# Crystals that contain aluminium: looking for a suitable band gap

The question was which of 8 crystals that contain aluminium has a band gap of 7.5 eV, to within 0.1 eV. I calculated the band gap for one candidate at a time with HSE06 in VASP. The crystal structures themselves come from an earlier relaxation with PBE. The table below lists each candidate together with its mean atomic mass, known beforehand.

```
candidate           mean atomic mass (u)
V4AlTe8 (F-43m)                     96.3
AlGa2SbN2 (P3m1)                    52.7
Al2O3 (R-3)                         20.4
NaLiAl2S4 (P3m1)                    26.5
AlGa2InSb4 (P-4m2)                  96.0
AlGa2InAs4 (P-42m)                  72.6
Al4SbAsP2 (Cm)                      45.8
Sc2Al3GaN6 (Cm)                     27.1
```

Earlier results for crystals that contain aluminium show that those with a higher mean atomic mass mostly have a smaller band gap, and I used that to guide the choice.

I started with AlGa2InAs4, which came out at 1.1 eV. That is too low, so the next candidate had a lower mean atomic mass: Al2O3, at 20.4 u. It gave 7.5 eV. So this is the crystal in question, and the search ended after two runs.